# A search of films that contain phosphorus for a chosen ionisation energy

This entry searches 12 films that contain phosphorus for one whose ionisation energy is 5.49 eV to within 0.03 eV. Candidates are calculated one after another with PBEsol, using SIESTA. Atomic positions and cells were taken from a prior relaxation with PBE.

The table below lists the band gap for each candidate, taken from earlier calculations.

```
candidate          crystal structure    film  band gap (eV)
Al5As4P(11-20)                   R3m   4.0 Å           2.02
InBPN(11-20)                     R3m   6.8 Å           0.57
HgSnPN(11-20)                   P3m1   7.9 Å           0.71
GaAlP2(11-20)                   P3m1   5.8 Å           1.11
LiP5(100)                     Pna2_1  10.5 Å           0.58
Al2GaIn2P5(010)                   Cm   6.0 Å           0.58
Ga4As3P(11-20)                   R3m   8.0 Å           1.13
Al3B2As3P2(11-20)                R3m   3.7 Å           1.57
Al2In3As4P(11-20)                R3m   8.4 Å           1.25
In5SbAsP3(11-20)                 R3m   8.7 Å           1.02
In5AsP4(100)                    Imm2   8.5 Å           1.24
In4P3N(11-20)                    R3m   8.1 Å           0.84
```

Among films that contain phosphorus, a larger band gap has generally gone together with a higher ionisation energy in earlier results, which helps to decide which candidate to try.

The crystal In4P3N(11-20) comes first, and its ionisation energy turns out to be 5.21 eV. Since the result lies below the target, the next candidate should have a larger band gap. The crystal Ga4As3P(11-20), with 1.13 eV, gives 5.01 eV. The rule of thumb fails for Ga4As3P(11-20), whose result lies further from the target than before. Evidently the band gap is not the only factor, and the search proceeds. To bring the result up, a crystal with a larger band gap is needed, and Al3B2As3P2(11-20), with a band gap of 1.57 eV, gives 5.48 eV. The value is close enough to the target of 5.49 eV, so the search ends with this crystal.